This search covers 12 crystals of two elements. It seeks a minimum direct gap of 4.2 eV (tolerance 0.2 eV) and calculates it with PBE0 in VASP for one candidate at a time. All crystal structures had first been relaxed with rev-vdW-DF2. The candidates and their known mean atomic masses:

| candidate | structure | mean atomic mass (u) |
|---|---|---|
| InBr3 | P2_1/c | 88.6 |
| SnO | Pmn2_1 | 67.4 |
| BN | zinc blende | 12.4 |
| Sn5O6 | P2_1/c | 62.7 |
| ZnCl2 | R-3m | 45.4 |
| InCl3 | P2_1/c | 55.3 |
| GeS | Pnma | 52.3 |
| InI3 | P2_1/c | 123.9 |
| BN | P6_3/mmc | 12.4 |
| MoO3 | Cmcm | 36.0 |
| BN | P-6m2 | 12.4 |
| BrF3 | Cmc2_1 | 34.2 |

Among crystals of two elements, a higher mean atomic mass has mostly gone with a smaller minimum direct gap in earlier results, and the choice follows this. First: BrF3, with a minimum direct gap of 4.8 eV. The result exceeds the target, so the search moves to a higher mean atomic mass: ZnCl2 (45.4 u) yields 6.6 eV. The result for ZnCl2 moved away from the target, against the rule of thumb. Mean atomic mass is not all that counts. The search goes on. Since the value is too high, the next crystal should have a higher mean atomic mass. The choice is InBr3, at 88.6 u, and it yields 4.3 eV. This is the crystal the search was for, and no further candidate is checked.